**Effect of share of S replaced by Se on the band gap of PtS2 (single layer)**

Goal: find the share of S replaced by Se at which PtS2 (single layer) has a band gap of 1.22 eV, within 0.02 eV. We use GFN1-xTB calculations in tblite. Values are available at 0, 37.5, 62.5, 75 and 100 %. Other settings have no entries.

We start at 62.5 %. This gives 1.08 eV. The result is below the target. A second run at 100 % shows the direction. It gives 1.03 eV. Going the other way, the next run is at 37.5 %. It gives 1.21 eV. That is within the tolerance. In total the search took three runs.